ZrTiPb2O6 (Pmm2): the shear strain between [001] and [100] for a given band gap

The question is which shear strain between [001] and [100] brings the band gap of ZrTiPb2O6 (Pmm2) to 2.36 eV within 0.01 eV. It is answered by runs with PBE in VASP 6.6.1. Runs are possible only at 0, +1.5, +3 and +4.5 %.

The search starts at +4.5 %. The result is 2.57 eV. The first run used an end setting. Its result is too high. So the remaining candidates all lie on one side. The run at +3 % comes next. It yields 2.51 eV. By a straight line through the last two results, the target lies at about -0.7 %. The nearest setting available is 0 %. There the result is 2.36 eV. This lies within the tolerance. The search ends after three runs.